The question for ZnCdO2 (P3m1) is at which thickness of a film with (11-20) faces its band gap reaches 0.916 eV, within 0.030 eV. We answer it with PBEsol calculations in VASP. The calculations can only be run at the following settings: 6.7, 10.1, 13.5 and 16.8 Å.

Our first run is at 13.5 Å. It gives 0.508 eV.

Too low, then. To learn which way to go, a second run is made at 10.1 Å, and it gives 0.654 eV.

The last step went the right way but not far enough, so the next run is at 6.7 Å, further on. It gives 0.910 eV.

The search ends here after three runs. At 6.7 Å the value is 0.910 eV, which meets the target.